### Density of FeSe2 (Pnnm) as a function of strain along [001] under uniaxial stress

This section determines the strain along [001] under uniaxial stress at which the density of FeSe2 (Pnnm) reaches 7.092 g/cm³, within 0.008 g/cm³, using PET-OMat-S calculations in UPET 0.3.1. Runs can be carried out at -2, -1, 0, +1 and +2 %, and at no other setting.

Starting at 0 %, the calculation returns 7.133 g/cm³.

The value obtained so far is too high. Since stretching a crystal usually lowers its density, the next run uses +1 %, which gives 7.095 g/cm³. This value lies within the tolerance of the target, so the search stops here.